Which biaxial strain in the (0001) plane gives AlGa5N6 (P31m) a mean nearest-neighbour distance of 1.9322 Å, within 0.0010 Å? Runs with PBE in the unnamed plane-wave code settle the question. Calculations are available only at the following settings: -0.75, 0, +0.75 and +1.5 %.

Starting at 0 %, the value comes out as 1.9402 Å. The value so far is too high. Since stretching a crystal usually moves its atoms apart, the next run uses -0.75 %, which gives 1.9315 Å. The target of 1.9322 Å is thus met within the tolerance, and the search stops here. Between the runs, an interpolated value of exactly 1.9322 Å lies at about -0.690 %.